Selecting from crystals that contain titanium by density

Goal: a density of 5.971 g/cm³ (tolerance 0.100 g/cm³) among 10 crystals that contain titanium. Method: PBE in VASP, one candidate per run.

The table below lists the mean atomic mass of each candidate, which was already known.

| candidate | mean atomic mass (u) |
|---|---|
| TiIn5 (I4/mmm) | 103.66 |
| Zr5TiN6 (P4/mmm) | 49.00 |
| TiAs3Te (P-6m2) | 80.05 |
| Ti3B (I4/mmm) | 38.60 |
| Zr2Ti (P6_3/mmc) | 76.77 |
| LiTi (Fd-3m) | 27.40 |
| TiTe (rock salt) | 87.73 |
| Ti4RuC (P-3m1) | 50.76 |
| Ti2Cl (cubic Laves) | 43.73 |
| ScTiSe4 (P4/mmm) | 68.12 |

I guide the choice by a trend seen in earlier results for crystals that contain titanium: those with a higher mean atomic mass mostly have a higher density.

Starting candidate: TiTe, result 6.441 g/cm³. Since the value exceeds the target, I took TiAs3Te, whose mean atomic mass is lower at 80.05 u. The result was 6.015 g/cm³. This crystal is the one I was looking for.